We search 10 crystals that contain antimony for a band gap of 0.27 eV within 0.03 eV, calculating each candidate separately with LDA in GPAW 26.7.0. The crystal structures come from an earlier relaxation with r2SCAN. The mean atomic mass is available in advance for every candidate and appears in the table below.

```
candidate	structure	mean atomic mass (u)
In2Bi3Sb	P-6m2	163.1
GaAlSb2	Cm	85.1
AlGa2In2Sb5	C222	100.5
V2Fe2BiSb	P-4m2	90.7
BiSbSe3	Immm	113.5
NaHgSb	P4/nmm	115.1
InSb2BrO4	P4/mmm	62.8
Al2Ga4Sb3P3	P3m1	65.9
Al8Sb6AsP	Amm2	65.8
B4Sb3P	P-43m	54.9
```

Among crystals that contain antimony, a higher mean atomic mass mostly goes with a smaller band gap, according to earlier results. The search uses this to pick candidates. First, we calculate InSb2BrO4 and obtain 0.88 eV. To bring the value down, the next candidate is BiSbSe3, with a higher mean atomic mass of 113.5 u. It gives 0.00 eV. From a straight line through the last two points, the target lies at a mean atomic mass near 97.9 u. The nearest remaining crystal, AlGa2In2Sb5 at 100.5 u, returns 0.00 eV. Since the value is too low, we move to a lower mean atomic mass and calculate GaAlSb2 (85.1 u), which yields 0.28 eV. This is the crystal the search looks for, so the search stops.